Which biaxial strain in the (10-10) plane gives Nb2AlN (P6_3/mmc) a mean nearest-neighbour distance of 2.329 Å, to a tolerance of 0.002 Å? Runs with r2SCAN in the unnamed code settle the question. The available runs are limited to the settings -2.4, -1.2, 0, +1.2 and +2.4 %.

At -1.2 %, the starting point, the result is 2.341 Å.

The search has so far produced a value that is too high. Because stretching a crystal usually moves its atoms apart, it proceeds to -2.4 %, where the result is 2.329 Å.

The result meets the target within the tolerance, and the search stops here, after two runs.